## Which number of layers brings ZnCd3Se4 (I-42m) to the wanted effective electron mass

I searched for the number of layers at which the effective electron mass of ZnCd3Se4 (I-42m) is 0.14 mₑ, give or take 0.01 mₑ, using PBE+D3(BJ) in the unnamed code. Runs are possible at 1, 2, 3 and 5 layers and at no setting in between.

The run at 3 layers came first, with 0.18 mₑ. Too high, but with only one run I couldn't tell which way to move. A second run at 2 layers gave 0.23 mₑ. On the other side, at 5 layers, the result was 0.14 mₑ, after the last step had gone the wrong way. That was close enough, so the search ended after three runs.

In case it helps, the table below has each of these runs, in the order they were made.

```
layers	electron mass (mₑ)
3	0.18
2	0.23
5	0.14
```